The question is which of 11 crystals of space group Pm reaches a volume per atom of 16.1 Å³ within 0.4 Å³. Each candidate gets its own PBEsol calculation in VASP 6.6.1. Below are the candidates with their known mean atomic mass.

| candidate | mean atomic mass (u) |
|---|---|
| ZrNbSi2 | 60.1 |
| Be3CdTe2Se2 | 69.1 |
| ZrCu2PbSe4 | 92.7 |
| Ti2Mo2Si3Ge | 55.6 |
| HfSi4GeN8 | 34.0 |
| ZrTiV2Si4 | 44.2 |
| Cs4Pb4BrCl11 | 91.5 |
| TiNb5Cr2C4 | 55.4 |
| NbZn2BiN4 | 61.1 |
| Nb2VMoS8 | 49.1 |
| Cu3Ag7Pd2Sn4 | 102.1 |

I rely on a trend seen in earlier results for crystals of space group Pm: those with a higher mean atomic mass mostly have a larger volume per atom.

Starting with Ti2Mo2Si3Ge, I obtain a volume per atom of 14.8 Å³.

That is too low, so I take a crystal with a higher mean atomic mass: ZrNbSi2, with 60.1 u. It gives 16.2 Å³.

I stopped here, since this crystal fits the target of 16.1 Å³.